## Finding the biaxial strain in the (10-10) plane that gives Mg2SiO4 (P-3m1) the wanted in-plane stress

Problem: at which biaxial strain in the (10-10) plane does the in-plane stress of Mg2SiO4 (P-3m1) reach -6.73 GPa, to within 0.70 GPa? We answer this with rigid-ion Morse calculations in LAMMPS. Keep in mind that calculations are available only at -3, -1.5, +1.5 and +3 %, so the answer has to be one of these settings.

Starting at +1.5 %, we find 3.36 GPa. So far the result is too high. Recall that more stretching needs more tensile stress. Following that, we try -1.5 % next and obtain -3.54 GPa. Fitting a straight line to the last two results suggests -2.9 %. Rounding to the nearest available setting, we run -3 % and get -7.14 GPa. That is close enough to the target of -6.73 GPa, and the search ends after three runs.